Finding the pressure that gives HfNbGe2O8 (P-4m2) the wanted lattice parameter a

At which pressure does the lattice parameter a of HfNbGe2O8 (P-4m2) reach 3.4399 Å, within 0.0010 Å? I ran MACE-MPA-0 calculations in MACE 0.3.16 to find out. The settings we could run are 0, 1.5, 3 and 4.5 GPa. Nothing in between was computed.

The first calculation, at 0 GPa, gives 3.4586 Å.

Pressure usually shortens the lattice parameters. Given that the value is too high, 3 GPa is the sensible next setting, and it gives 3.4431 Å.

The value is closer but not there yet, so 4.5 GPa is next. It gives 3.4358 Å.

The target of 3.4399 Å lies between the results for 3 GPa and 4.5 GPa, which are neighbouring settings, but neither result is within the tolerance. The closest is 3 GPa, with 3.4431 Å. A straight line between the two results reaches the target at about 3.7 GPa.